We have 10 crystals that contain aluminium and want one whose minimum direct gap is 5.3 eV, give or take 0.2 eV. We calculate the minimum direct gap for one candidate after another with HSE06@PBE in GPAW. The structures we start from come out of an earlier relaxation with PBEsol, not with the method used here. We start with what we have, the mean atomic mass of every candidate:

```json
[
  {"candidate": "Al2BN3", "structure": "P6_3mc", "mean atomic mass (u)": 17.80},
  {"candidate": "Al3GaSb4", "structure": "P3m1", "mean atomic mass (u)": 79.71},
  {"candidate": "Al3Ga2InP6", "structure": "Pm", "mean atomic mass (u)": 43.42},
  {"candidate": "InAlN2", "structure": "Pmn2_1", "mean atomic mass (u)": 42.45},
  {"candidate": "AlInAs2", "structure": "P-4m2", "mean atomic mass (u)": 72.91},
  {"candidate": "Y2AlGaP4", "structure": "Cm", "mean atomic mass (u)": 49.80},
  {"candidate": "Al2GaInSb4", "structure": "Pmm2", "mean atomic mass (u)": 90.69},
  {"candidate": "Al3GaO6", "structure": "R3", "mean atomic mass (u)": 24.67},
  {"candidate": "MgAlGaO4", "structure": "Imma", "mean atomic mass (u)": 26.43},
  {"candidate": "GaAlP2", "structure": "I-42d", "mean atomic mass (u)": 39.66}
]
```

If we look at earlier results for crystals that contain aluminium, a higher mean atomic mass mostly comes with a smaller minimum direct gap. We choose the next candidate with that in mind.

We begin with Al3GaO6 and get 6.8 eV. That lands too high. We choose GaAlP2, which has a higher mean atomic mass of 39.66 u, and get 2.3 eV. The linear estimate from our last two results points to a mean atomic mass of about 29.67 u. We take MgAlGaO4, nearest at 26.43 u, and get 5.7 eV. Look at what the three runs give us. Together with the search rule, they say the crystal we want has a mean atomic mass between 26.43 u and 39.66 u, with 5.3 eV as the aim. No candidate we have not tried yet lands in that range, so the search stops here. The nearest value belongs to MgAlGaO4, at 5.7 eV.